This section looks for a crystal among 9 elemental crystals whose product of resistivity and mean free path is 4.2 ×10⁻¹⁶ Ω m², within 0.2 ×10⁻¹⁶ Ω m². Candidates are calculated one after another with WC in FLEUR. The geometries come from an earlier relaxation with PBE. The table below lists the Fermi velocity of each candidate, taken from earlier calculations.

```
candidate  structure  mean Fermi velocity (×10⁵ m/s)
Pd               fcc                             2.8
Ta               bcc                             5.9
Li               fcc                             8.0
Co               fcc                             3.7
W                bcc                             8.0
Cu               fcc                            10.7
Ag               fcc                            13.9
Ir               fcc                             7.6
Ru               fcc                             6.6
```

For elemental crystals, earlier results suggest that the product of resistivity and mean free path is mostly larger where the Fermi velocity is higher. Candidates are chosen with this in mind.

For Co, the first candidate, the result is 4.6 ×10⁻¹⁶ Ω m². The result exceeds the target. Moving to a lower Fermi velocity, the next candidate is Pd (2.8 ×10⁵ m/s), which gives 4.3 ×10⁻¹⁶ Ω m². This is the crystal that was looked for, so the search ends here.